# Searching among crystals that contain tantalum for a prescribed density of states near the Fermi level

Among 12 crystals that contain tantalum, a crystal with a density of states near the Fermi level of 1.125 states/eV per atom within 0.030 states/eV per atom is sought. The candidates are calculated one after another with MS-PBEl in VASP. The crystal structures had previously been relaxed with r2SCAN. Each candidate's mean atomic mass, already known, is given in the table below.

```
candidate  structure  mean atomic mass (u)
TaWMo2P4        Pmm2                 85.07
TaWMoN3           R3                 83.79
Ta5Mo           Cmmm                166.78
TaWMo2As4       Pmm2                107.05
Zr2TaGe2      P4/mbm                101.73
TaSi3C4         P3m1                 39.16
Ta5W            Cmmm                181.43
TaWMoP3           R3                 92.28
Ta6AlNi         Pm-3                146.42
Ti2TaWSi4       Pmm2                 71.61
TaWMo2N4        Pmm2                 76.59
TaSn2         I4/mcm                139.46
```

For crystals that contain tantalum, it is known from earlier results that the density of states near the Fermi level is mostly higher where the mean atomic mass is higher. This relation served as a guide in the search.

Calculation of Zr2TaGe2 as the first candidate yields 0.421 states/eV per atom.

The value is too low, and Ta5W, having a higher mean atomic mass of 181.43 u, is therefore examined. It gives 1.117 states/eV per atom.

This crystal meets the target within the tolerance and is thus the one being looked for.